Goal: find among 9 films that contain zinc a crystal whose ionisation energy is 6.2 eV, within 0.1 eV. Each candidate was calculated separately with r2SCAN in VASP 6.6.1.

Values of mean nearest-neighbour distance for all candidates were available from earlier calculations:

```
candidate          crystal structure    film  mean nearest-neighbour distance (Å)
ZnPbSeS(10-10)                P6_3mc  10.2 Å                                 2.49
Zn2TeS(11-20)                    R3m   4.0 Å                                 2.34
ZnHg4Te5(11-20)                  R3m   6.8 Å                                 2.74
ZnGa2S4(101)                   I-42m   4.7 Å                                 2.18
ZnHgSe2(11-20)                   R3m  10.4 Å                                 2.48
ZnCdTeSe(11-20)                  R3m   4.3 Å                                 2.49
Zn2BeSeS2(11-20)                P3m1   3.7 Å                                 2.16
ZnCdHgTe3(010)                  Imm2   6.7 Å                                 2.71
ZnCd4Te4Se(11-20)                R3m   6.7 Å                                 2.68
```

Earlier results for films that contain zinc showed that those with a larger mean nearest-neighbour distance mostly have a lower ionisation energy. This guided the choice of candidates.

A first calculation for ZnCd4Te4Se(11-20) gave 5.6 eV.

Since the result was too low, we chose ZnHgSe2(11-20), with a smaller mean nearest-neighbour distance (2.48 Å). Its result was 5.7 eV.

The value was below the target. We moved to a smaller mean nearest-neighbour distance and took ZnGa2S4(101) (2.18 Å), which gave 6.6 eV.

Joining the last two results by a straight line gave a mean nearest-neighbour distance of about 2.31 Å. We took Zn2TeS(11-20), the nearest remaining candidate at 2.34 Å, and got 6.0 eV.

Between 2.18 Å and 2.34 Å was where the mean nearest-neighbour distance of the wanted crystal should have been, according to the search rule and the results collected. When the search ended, no candidate left untried had a mean nearest-neighbour distance in that range. The result nearest to it came from Zn2TeS(11-20), at 6.0 eV.